Which of 11 crystals that contain fluorine has a density of 2.869 g/cm³, within 0.100 g/cm³? To find out, we calculate the density of one candidate after another with SevenNet-0 in SevenNet.

Each candidate's mean atomic mass, which is known beforehand, is given below.

```
candidate       structure  mean atomic mass (u)
FeF3                 R-3c                  28.2
Ba3In2O5F2         I4/mmm                  63.3
BaReF6               R-3m                  54.7
ScTaN2F2            P-4m2                  48.7
LiF             rock salt                  13.0
NaPF6                 R-3                  21.0
BeF2             fluorite                  15.7
Ba3Mg2CdB3O9F3         R3                  38.4
NaBiF6              Fm-3m                  43.2
CaZn3F8             Pm-3m                  32.4
CsAgF2               R-3m                  69.7
```

Earlier results for crystals that contain fluorine show that those with a higher mean atomic mass mostly have a higher density. This guides the choice of the next candidate.

A first calculation, for Ba3Mg2CdB3O9F3, yields 4.392 g/cm³. The result lies above the target. We therefore move to a lower mean atomic mass and calculate NaPF6 (21.0 u), which yields 2.544 g/cm³. A straight line through the last two results places the target at a mean atomic mass of about 24.1 u. The closest remaining candidate is FeF3 (28.2 u), which gives 3.320 g/cm³. Taken together, the results and the search rule indicate that the wanted crystal should have a mean atomic mass in the range from 21.0 u to 28.2 u. None of the untried candidates has a mean atomic mass in this range, so the search stops here. Of all crystals computed, NaPF6 came closest, with 2.544 g/cm³.